Target: maximum zone-centre phonon frequency without LO shift = 346 cm⁻¹ ± 3 cm⁻¹. Candidates: 10 crystals of space group P3m1 that contain sulfur. Method: PET-OMat-S+D3(BJ) in UPET, one candidate per run.

Values of mean atomic mass, already known for all candidates, are as follows.

```
candidate   mean atomic mass (u)
ZrHfSnS6                      65
Mg6Te2Se3S                    56
VSnS4                         50
Hf3SeS5                       86
ZrHfSe2S2                     82
Al4SeS3                       35
Sn3Se5S                       87
Ga4SeS3                       57
Zr2HfSeS5                     67
In4SeS3                       79
```

Among crystals of space group P3m1 that contain sulfur, a higher mean atomic mass has in earlier results mostly gone with a lower maximum zone-centre phonon frequency without LO shift. The choice of candidates follows this rule.

Calculation begins with Al4SeS3, which gives 483 cm⁻¹.

The result exceeds the target. The next candidate has a higher mean atomic mass: In4SeS3 (79 u), giving 285 cm⁻¹.

A linear estimate gives about 65 u for the mean atomic mass required. Among the candidates not yet calculated, ZrHfSnS6 is closest at 65 u. Its result is 361 cm⁻¹.

A straight line through the last two results puts the target at a mean atomic mass of about 68 u. Of the crystals left, Zr2HfSeS5 comes nearest, with 67 u, and gives 346 cm⁻¹.

With this result the crystal matches the target of 346 cm⁻¹ within the tolerance, and the search stops.